### Picking from crystals that contain tin by density

Target density: 14.548 g/cm³, within 0.300 g/cm³. Candidates: 11 crystals that contain tin. Calculated one by one, PBEsol, GPAW. Table of candidates with their known mean atomic mass:

| candidate | structure | mean atomic mass (u) |
|---|---|---|
| In3Au2Sn | R3m | 143 |
| BaSrCeSnO6 | Pmmm | 58 |
| Ge4SnC | C2 | 70 |
| Sr2HfSnO6 | C2/m | 57 |
| SiGe8Sn | Cm | 73 |
| InAu4Sn | C2 | 170 |
| ZrSiSnC | Pmm2 | 63 |
| AgAuPdSn | Pmn2_1 | 132 |
| TiSn2O6 | C222 | 42 |
| Ag2AuSn | P3m1 | 133 |
| SiGe3Sn2 | P3m1 | 81 |

Earlier results on crystals that contain tin: mean atomic mass and density mostly rise together. A higher mean atomic mass usually means a higher density. This guides which candidate to try.

Ge4SnC first. Result: 6.254 g/cm³. Under target, so higher mean atomic mass next. Candidate InAu4Sn, mean atomic mass 170 u. Result: 14.601 g/cm³. This crystal is the one we wanted. Search done after two runs.